## Screening of crystals that contain oxygen for a target effective hole mass

Which of 11 crystals that contain oxygen has an effective hole mass of 1.54 mₑ, within 0.08 mₑ, is examined here with PBE+U in Quantum ESPRESSO 7.5, the effective hole mass being calculated for one candidate at a time. The calculations were carried out on structures that had already been relaxed with PBEsol. As a starting point, the minimum direct gap of each candidate, as determined in earlier calculations, is shown below.

```
candidate   structure  minimum direct gap (eV)
HfTiPb2O6      P4/mmm                      2.4
HfSi2SnO8        Immm                      2.6
CuSbSeO           R3m                      1.3
ScZnAlO4          R3m                      3.7
MgZn2O3         I-4m2                      1.9
Li2CrO4          Cmcm                      2.6
NaSbSeO           R3m                      1.8
Si2SnCO8         Immm                      2.8
TiSi2SnO8        Immm                      2.5
SrZrTiPbO6       Pmm2                      3.2
Na2CrO4          Cmcm                      2.9
```

Among crystals that contain oxygen, a larger minimum direct gap has been found in earlier results to go mostly with a larger effective hole mass, and the selection was guided accordingly.

The first crystal examined is Na2CrO4, and its effective hole mass is 3.44 mₑ. This result is too high, so a crystal with a smaller minimum direct gap is taken next: CuSbSeO, with a minimum direct gap of 1.3 eV. It gives 0.41 mₑ. A straight-line estimate through the latest two results gives a minimum direct gap of about 1.9 eV. Of the candidates not yet calculated, MgZn2O3 lies nearest, at 1.9 eV, and yields 0.72 mₑ. This result is too low, so a crystal with a larger minimum direct gap is taken next: TiSi2SnO8, with a minimum direct gap of 2.5 eV. It gives 1.61 mₑ. This crystal is therefore the one that was sought, and the search was concluded after four runs.